We wish to identify which of 11 crystals of space group I4/mmm comes within 0.3 Å³ of a volume per atom of 16.1 Å³. Each candidate is calculated separately in CP2K 2026.2 with PBE+D4. The following table lists the known mean atomic mass of each crystal.

| candidate | mean atomic mass (u) |
|---|---|
| CdHg2 | 171 |
| Rb4SrMgZn2F12 | 41 |
| Na5In3O4 | 44 |
| Sr2ZnN2 | 54 |
| Al4Ag | 43 |
| KAgO | 54 |
| ZnHg3 | 167 |
| Sr2CuBr2O2 | 62 |
| Bi2SeO2 | 106 |
| K5Sr2Sb3 | 74 |
| Al4Cu | 34 |

For crystals of space group I4/mmm, earlier results suggest a simple rule: where the mean atomic mass is higher, the volume per atom is mostly larger as well. We let this rule guide the search.

1. Our starting candidate is ZnHg3, whose volume per atom is found to be 22.0 Å³.
2. The result exceeds the target. Following the rule of thumb, we move to a lower mean atomic mass and calculate Bi2SeO2, whose mean atomic mass is 106 u. The result is 18.6 Å³.
3. A straight line through the last two results places the target at a mean atomic mass of about 61 u. Of the remaining candidates, Sr2CuBr2O2 comes nearest, with 62 u, and it gives 19.7 Å³.
4. This is a step in the wrong direction, although the rule of thumb suggested otherwise. The mean atomic mass is clearly not all that counts, as the case of Sr2CuBr2O2 shows. We are above the target, so we look for a lower mean atomic mass. The choice falls on Rb4SrMgZn2F12, with 41 u, which gives 16.1 Å³.

This crystal meets the target within the tolerance, which concludes the search.